Finding a crystal of a chosen density among crystals that contain oxygen

Which of 12 crystals that contain oxygen has a density of 7.081 g/cm³, within 0.100 g/cm³? Candidates are calculated one after another with LAK, run in VASP.

Listed below is the mean atomic mass of each candidate, known beforehand.

| candidate | structure | mean atomic mass (u) |
|---|---|---|
| BaMoO3 | cubic perovskite | 56.3 |
| GeSnO4 | P-42_1m | 42.6 |
| SrTiBi2O6 | R32 | 64.9 |
| Mg2As2O7 | C2/m | 28.2 |
| Ba2TiPbO6 | Fm-3m | 62.6 |
| SrCaTi2O6 | Cmcm | 31.9 |
| ZrSiO4 | P321 | 30.6 |
| NbIn2SbO8 | P2 | 47.7 |
| Sr2HfPbO6 | Fm-3m | 65.7 |
| Ti2GePbO6 | P4mm | 47.2 |
| Zr2SiGeO8 | Imm2 | 34.3 |
| Si2GeSnO8 | Cmm2 | 31.3 |

Among crystals that contain oxygen, a higher mean atomic mass has mostly gone with a higher density in earlier results. The choice is guided by this.

First candidate: ZrSiO4. Result: 2.509 g/cm³. Too low. Next comes Sr2HfPbO6, whose mean atomic mass is higher (65.7 u). Result: 7.387 g/cm³. The last two results, joined by a straight line, point to a mean atomic mass of about 63.5 u. Nearest among those left is Ba2TiPbO6 (62.6 u), which gives 7.074 g/cm³. This crystal meets the target. The search was completed in three runs.